**Search among crystals of space group P2_12_12_1 that contain oxygen for a target minimum direct gap**

The aim was to find which of 9 crystals of space group P2_12_12_1 that contain oxygen had a minimum direct gap of 2.62 eV, within 0.04 eV. The minimum direct gap was calculated for one candidate at a time with PBEsol in the unnamed code.

Values of the mean nearest-neighbour distance from earlier calculations are given below for all candidates.

```
candidate,mean nearest-neighbour distance (Å)
KSi2BO6,1.6518
Rb2PbO2,2.4000
HfTiO4,1.9522
TeO2,1.8942
Na2SnO2,2.1517
SeO2,1.6915
Na2PbO2,2.2193
Na2GeO2,2.0333
TiSnO4,1.9472
```

Earlier results for crystals of space group P2_12_12_1 that contain oxygen showed that those with a larger mean nearest-neighbour distance mostly had a smaller minimum direct gap. This guided the choice of candidates. The calculation for TiSnO4, taken first, gave 2.75 eV. This was too high, so a crystal with a larger mean nearest-neighbour distance came next: HfTiO4, whose mean nearest-neighbour distance was 1.9522 Å. It gave 2.63 eV. Target met: HfTiO4, with 2.63 eV, after two runs.